The aim is to find the biaxial strain in the (0001) plane that brings the mean nearest-neighbour distance of HfSnO3 (R-3) to 2.077 Å, to within 0.002 Å. Each run is a calculation with optB88-vdW in CP2K 2026.2. Calculations are available only at -4.5, -3, -1.5 and 0 %.

The first run, at 0 %, gives 2.100 Å. The value found up to this point is too high. Stretching a crystal usually moves its atoms apart, so the search moves to -1.5 %, where the result is 2.088 Å. On a straight line through the last two runs, the target falls at roughly -2.9 %. The next run is therefore at -3 %, which gives 2.076 Å. That is close enough to the target of 2.077 Å, and the search stops here.